The question here is which of 14 crystals that contain titanium has a density of 6.687 g/cm³, within 0.200 g/cm³, where the density is calculated with PET-OMat-S in UPET one candidate at a time. The mean atomic mass is already known for every candidate and is listed below.

| candidate | structure | mean atomic mass (u) |
|---|---|---|
| HfTiS4 | Pc | 59.1 |
| TiSiN2O | P2_1 | 24.0 |
| TiNbV2O8 | Cmm2 | 30.9 |
| HfTiSi2 | R-3m | 70.6 |
| TiV3O8 | Cm | 27.4 |
| Ti6Co2NiW3 | Cmmm | 84.6 |
| Hf3Ti2N5 | Immm | 70.1 |
| TiVO4 | Pc | 27.1 |
| TiNb2C3 | Immm | 45.0 |
| Ti2Sb | I4/mmm | 72.5 |
| ZrTi2NbSi6Ge2 | C2 | 49.5 |
| TiNi4As2 | P4_2/mnm | 61.8 |
| HfTiCrN3 | I4mm | 53.4 |
| Ti2V2PdSi3 | Pm | 48.5 |

The choice is guided by a pattern seen in earlier results for crystals that contain titanium: a higher mean atomic mass mostly comes with a higher density.

1. For Ti2V2PdSi3, the first candidate, the calculation yields 5.483 g/cm³.
2. Because the result is too low, we choose HfTiS4 next, whose mean atomic mass of 59.1 u is higher. Its value is 5.239 g/cm³.
3. Contrary to the rule of thumb, HfTiS4 takes us further from the target, which shows that the mean atomic mass alone does not decide the outcome. We carry on from here. Because the result is too low, we choose HfTiSi2 next, whose mean atomic mass of 70.6 u is higher. Its value is 6.583 g/cm³.

With this result the search is complete, as this crystal is the one we set out to find.